# Finding the pressure that gives Sn (I4_1/amd) a chosen maximum zone-centre phonon frequency without LO shift

We want to find the pressure at which Sn (I4_1/amd) has a maximum zone-centre phonon frequency without LO shift of 148.0 cm⁻¹, within 1.0 cm⁻¹. To find it, we use calculations with PBEsol, carried out in GPAW. Calculations are available only at the following settings: 0, 1.5, 3 and 4.5 GPa.

The first run, at 0 GPa, gives 133.7 cm⁻¹.

Since the first run already sat at one end of the range of settings and its value was too low, the remaining candidates all lie on one side of it. Of these, 1.5 GPa comes next, and it gives 141.0 cm⁻¹.

A linear estimate from the last two runs puts the target at about 2.9 GPa. The nearest setting we can use is 3 GPa, and it gives 147.7 cm⁻¹.

The search therefore ends after three runs, since the result is within the tolerance.